### Search among films that contain selenium for a crystal with the wanted electron affinity

Runs with PW91 in SIESTA are made on 12 films that contain selenium, one candidate at a time, to find one with an electron affinity of 4.18 eV to within 0.07 eV. Before these calculations, all structures were relaxed with PBEsol.

From earlier work, the band gap of each candidate is as follows.

\begin{tabular}{lrrr}
\hline
candidate & crystal structure & film & band gap (eV) \\
\hline
Pb5Se4S(110) & I4/mmm & 9.1 Å & 0.8 \\
GaCuSe2(110) & I-42d & 4.0 Å & 2.0 \\
Mg2Zn3Se2S3(11-20) & R3m & 5.9 Å & 3.0 \\
OsSe2(001) & Pa-3 & 5.9 Å & 0.2 \\
LiAsSe2(010) & Cc & 13.5 Å & 0.7 \\
Ca2Ge2Te3Se3(010) & Cm & 9.6 Å & 0.9 \\
Pb3Se2C3O7(010) & – & 8 Å, Se at the surface & 1.7 \\
AlInSe3(11-20) & R3c & 6.6 Å & 0.7 \\
Cd5SeS4(11-20) & R3m & 4.2 Å & 2.3 \\
Pb5TeSeS3(11-20) & R3m & 4.3 Å & 1.6 \\
HgCdSe2(11-20) & P3m1 & 8.7 Å & 1.4 \\
Sn2SeS3(110) & Imm2 & 15.7 Å & 0.5 \\
\hline
\end{tabular}

The choice is steered by earlier results for films that contain selenium, in which band gap and electron affinity mostly move in opposite directions, a larger band gap going with a smaller electron affinity.

Starting with Cd5SeS4(11-20): 3.51 eV. As the result is below the target, the next candidate should have a smaller band gap. Pb5TeSeS3(11-20), at 1.6 eV, comes out at 3.06 eV. The rule of thumb fails for Pb5TeSeS3(11-20), whose result is further off than before. So more than band gap is at work here. Carrying on. As the result is below the target, the next candidate should have a smaller band gap. OsSe2(001), at 0.2 eV, comes out at 4.55 eV. By a linear estimate the target sits at a band gap of about 0.5 eV, so the next candidate is Sn2SeS3(110), with 0.5 eV, the nearest of those left. Result: 5.21 eV. The result for Sn2SeS3(110) moved away from the target, against the rule of thumb, so band gap is not all that counts. The search goes on. Since that is too high, HgCdSe2(11-20) is run next for its larger band gap (1.4 eV). It gives 4.21 eV. This crystal meets the target of 4.18 eV, so no further candidates need checking.